# A search over the thickness of a film with (110) faces for a desired minimum direct gap in InSb (zinc blende)

Calculations with PBE in VASP are used to find the thickness of a film with (110) faces at which the minimum direct gap of InSb (zinc blende) matches 0.50 eV, with a tolerance of 0.02 eV. Runs were possible at 7, 9.4, 11.7 and 14.1 Å only, and the discussion below is confined to these settings.

As a starting point, the calculation at 7 Å gives 0.78 eV.

An extreme setting was chosen for the first run, and the result exceeds the target. Consequently the search is confined to one side of the range. The next run, at 11.7 Å, returns 0.50 eV. This is sufficiently close to the target value of 0.50 eV, and the search ends here.